At what thickness of a hydrogen-capped film with (111) faces does the minimum direct gap of C (diamond) reach 3.077 eV, within 0.010 eV? This is determined by calculations with LDA in FLEUR MaX-R8.1. Structural relaxation had been carried out earlier with PBEsol, not with the method of these calculations. Runs may be made at 4.1, 8.2, 12.3 and 16.4 Å. No other settings are possible.

At 16.4 Å, the first calculation yields 2.841 eV. Since the first run was made at an extreme setting and returned a value that was too low, the search can continue in one direction only. The next run used 12.3 Å and gave 2.880 eV. The change was in the right direction but too small. A run further on, at 8.2 Å, gives 2.935 eV. The last step did not go far enough. Continuing to 4.1 Å gives 3.077 eV. This agrees with the target of 3.077 eV within the tolerance. The search stops.